The aim here is to find the biaxial strain in the (110) plane at which the minimum direct gap of SiGe (zinc blende) reaches 2.0 eV within 0.1 eV, using HSE06 calculations in VASP 6.6.1. The calculations start from structures that had already been relaxed with r2SCAN. Runs are available at -1, 0, +1 and +2 % and at no other settings, which means the setting in question can only be one of these.

At 0 %, the first value obtained is 2.6 eV. Since the value is too high and one run cannot indicate the direction, a second calculation is carried out at +1 %, with a result of 2.3 eV. A linear estimate from the last two results places the target near +2.0 %. The closest setting available is +2 %, where the value is 2.0 eV. The result is within the tolerance of the target, which concludes the search.